At which strain along [100] under uniaxial stress does Rb2CaHfSe4 (C2/m) attain a density of 5.108 g/cm³, within 0.005 g/cm³? PBEsol calculations in VASP 6.6.1 address this. We considered exclusively the values 0, +1.2, +2.4 and +3.6 %.

The first run, at 0 %, gives 5.169 g/cm³. Because stretching a crystal usually lowers its density, a result that is too high points to +2.4 % as the next setting. This run gives 5.107 g/cm³. Since this matches the target of 5.108 g/cm³ within the tolerance, no further runs are needed. By interpolation, a value of exactly 5.108 g/cm³ lies at about +2.36 %.